Sought: the share of C replaced by Ge at which SiC (zinc blende) has a volume per atom of 13.09 Å³, within 0.50 Å³. Calculations with LDA in CP2K 2026.2. Of all settings, only 0, 25, 50, 75 and 100 % can be used for runs.

Starting at 100 %, the result is 20.59 Å³.

The first run used the extreme setting, and its value was too high, so only settings on one side remain. Next is 50 %, giving 14.53 Å³.

Right direction, not far enough. Next 25 %: 12.26 Å³.

Search ended without a match. Results for the adjacent settings 25 % and 50 % enclose 13.09 Å³ but are outside tolerance. 25 % comes closest with 12.26 Å³, and a straight line between the two crosses the target near 34 %.

Below are all runs, in the order they were made.

\begin{tabular}{lr}
\hline
share replaced (\%) & volume per atom (Å³) \\
\hline
100 & 20.59 \\
50 & 14.53 \\
25 & 12.26 \\
\hline
\end{tabular}